I look for the strain along [110] under uniaxial stress at which the band gap of Sr2HfSnO6 (I4/m) comes to 6.39 eV, within 0.01 eV, using HSE06@PBE in GPAW. Before these calculations, the structures were relaxed with LDA. My calculations cover -1, 0, +1 and +2 % and nothing else.

The first run, at 0 %, gives 6.32 eV.

The result lies below the target, but the direction is not yet clear from one run, so I try +1 %. That gives 6.25 eV.

Drawing a straight line through the last two results, I expect the target at about -1.0 %. At -1 %, the nearest setting, I get 6.39 eV.

This is within the tolerance, so I stopped after three runs.